The task is to find, among 11 crystals that contain arsenic, one with a mean nearest-neighbour distance of 2.783 Å (within 0.010 Å). Candidates are calculated one by one using MACE-MPA-0 in MACE.

The table below gives the mean atomic mass of each candidate, which is known beforehand.

```
candidate,structure,mean atomic mass (u)
GaIn5Sb2As4,Pm,98.92
Li3Ag3SbAs,P3m1,67.64
Al2Ga4As5P,P3m1,61.54
Ge2SnAs,Pmm2,84.72
Al2Ga6As7N,P3m1,63.17
AlGa3Sb2As2,Amm2,78.69
GaIn5As3P3,Cm,80.13
Zn2Ge2AsP3,C2,55.48
Au2SbAsO8,C2,59.88
AlGa2SbAs2,Imm2,73.01
Ga4SbAsP2,Cm,67.19
```

The choice is guided by earlier results for crystals that contain arsenic. There, crystals with a higher mean atomic mass mostly had a larger mean nearest-neighbour distance.

1. The search opens with AlGa3Sb2As2, whose mean nearest-neighbour distance is 2.552 Å.
2. The result is too low. We move to Ge2SnAs, whose mean atomic mass is higher at 84.72 u, and get 2.790 Å.

Found it after two runs. The search ends.